## Which biaxial strain in the (0001) plane brings GaInS2 (P-3m1) to the target strain normal to the plane?

The aim is to find the biaxial strain in the (0001) plane at which GaInS2 (P-3m1) reaches a strain normal to the plane of -0.4 %, to within 0.1 %. We use PBE+D3(BJ) calculations, run in Quantum ESPRESSO. The settings we can compute are limited to -1.5, -0.75, +0.75 and +1.5 %.

We start at +1.5 %, which gives -1.0 %. With the value too low at this point, the physics helps: a crystal that is stretched in a plane usually gets thinner across it. Following that, the next setting is -0.75 %, which gave 0.4 %. From a straight line through the two latest points, the target should lie near +0.54 %. At +0.75 %, the nearest available setting, we get -0.4 %. That is inside the tolerance for a target of -0.4 %, so we stop after three runs.